**The effective electron mass across crystals of four elements and the search for a desired value**

Among 12 crystals of four elements, we seek one whose effective electron mass is 1.0 mₑ within 0.1 mₑ, calculating candidates one by one with PBE in Quantum ESPRESSO.

The table below lists the band gap of each candidate, taken from calculations carried out previously.

```
candidate   structure  band gap (eV)
BeCd2HgSe4         Pm          0.436
Sc3Zn2GaO8         Cm          2.679
Mg2ZnCdO4          Pm          1.252
BaSrSO            R3m          2.277
NaLi2N3O6        Imm2          2.216
RbKZn2F6        Fm-3m          3.707
BaCaHf2O6       I-42m          4.191
Zn2GaIn3O8         Cm          0.828
LaY3Zr4O14       R-3m          3.176
LiCuIBr           R3m          1.189
Na2ZnGeO4        C2/m          1.796
ScGa2BiO6          R3          2.742
```

In earlier results for crystals of four elements, the band gaps and effective electron masses have mostly risen together, a larger band gap usually meaning a larger effective electron mass. The selection follows this pattern.

1. For ScGa2BiO6, the first crystal calculated, the effective electron mass is 0.7 mₑ.
2. The value lies below the target, and LaY3Zr4O14, whose band gap of 3.176 eV is larger, is tried next. The result is 0.8 mₑ.
3. Of the candidates not yet calculated, BaCaHf2O6, with a band gap of 4.191 eV, lies nearest to the linear estimate of 4.044 eV. It gives 1.0 mₑ.

This crystal therefore meets the requirement, and the search is complete.